### Crystals that contain silver: search for a crystal with the required elastic constant C11

Which of 11 crystals that contain silver has an elastic constant C11 of 172.4 GPa, within 5.0 GPa? Candidates were calculated one at a time using MACE-MPA-0 in MACE 0.3.16. Previously calculated volumes per atom of the candidates are listed below.

```
candidate           volume per atom (Å³)
NaAgS (I4/mmm)                      28.2
TaAlAgRu (F-43m)                    15.8
In5Ag (P4/mmm)                      25.3
LiTi2Ag (P4mm)                      17.2
FeAg3 (Fm-3m)                       16.8
AgAuHg2 (Heusler)                   20.3
Mg2InAgS4 (I-42m)                   24.2
Cs2AgSbI6 (P4/mmm)                  45.8
AgAuPd2Sb2 (P3m1)                   19.2
TiAlCuAg (P4mm)                     15.3
CaAg4Sb2 (R-3m)                     22.8
```

The candidates were ordered using a trend found in earlier results for crystals that contain silver: those with a larger volume per atom mostly had a lower elastic constant C11. A first calculation for AgAuHg2 returned 53.5 GPa. Since the value fell short of the target, TiAlCuAg was chosen for its smaller volume per atom of 15.3 Å³. The result was 171.6 GPa. This crystal matched the requirement, and the search ended after two runs.